# Matching a desired transverse speed of sound within a set of crystals of space group Pm

Among 9 crystals of space group Pm, I looked for one with a transverse speed of sound of 2.30 km/s within 0.07 km/s, calculating the transverse speed of sound with PET-OMat-S in UPET for one candidate at a time.

Earlier calculations provide the volume per atom for each of the candidates. These values are collected in the table below.

```json
[
  {"candidate": "Ti7NiSi8", "volume per atom (Å³)": 14.6},
  {"candidate": "Ga6Sb3As2P", "volume per atom (Å³)": 26.3},
  {"candidate": "V2Co3PtSi2", "volume per atom (Å³)": 12.5},
  {"candidate": "HfTiNb2Si4", "volume per atom (Å³)": 15.7},
  {"candidate": "MgZnCd2Se4", "volume per atom (Å³)": 27.5},
  {"candidate": "Al4TeSeS2", "volume per atom (Å³)": 27.0},
  {"candidate": "ZrHf2NiSi4", "volume per atom (Å³)": 16.3},
  {"candidate": "Co2NiPtSi4", "volume per atom (Å³)": 12.8},
  {"candidate": "Al2Ga2Sb2AsP", "volume per atom (Å³)": 26.1}
]
```

Earlier results for crystals of space group Pm show that those with a larger volume per atom mostly have a lower transverse speed of sound. I used this trend to guide the choice of candidates.

The first candidate was Ti7NiSi8, for which I obtained a transverse speed of sound of 4.05 km/s.

The value exceeds the target. I therefore chose a candidate with a larger volume per atom, namely MgZnCd2Se4 (27.5 Å³), and obtained 1.91 km/s.

A straight line through the last two results puts the target at a volume per atom of about 25.1 Å³. Of the remaining candidates, Al2Ga2Sb2AsP comes closest, at 26.1 Å³, and it gave 2.74 km/s.

Drawing a straight line through the two most recent points, I expect the target at a volume per atom of roughly 26.8 Å³. I therefore calculated Al4TeSeS2, whose volume per atom of 27.0 Å³ is the closest left, and obtained 2.27 km/s.

With this result inside the tolerance, I identified this crystal as the one sought.